Grüneisen parameter of NiAs (NiAs type) as a function of pressure

The task is to determine the pressure at which the Grüneisen parameter of NiAs (NiAs type) reaches 2.00, within 0.01. This is addressed by calculations with PET-OMAD-S in UPET. Only the following settings can be evaluated: 0, 2, 4 and 8 GPa.

An initial run is made at 4 GPa and gives 2.13. Since the result exceeds the target and the direction is not yet known, a further run is made at 2 GPa, giving 2.05. Using a linear estimate from the last two runs, the target lies at about 0.8 GPa. The nearest available setting, 0 GPa, gives 2.00. This is within the tolerance of the target, and the search ends.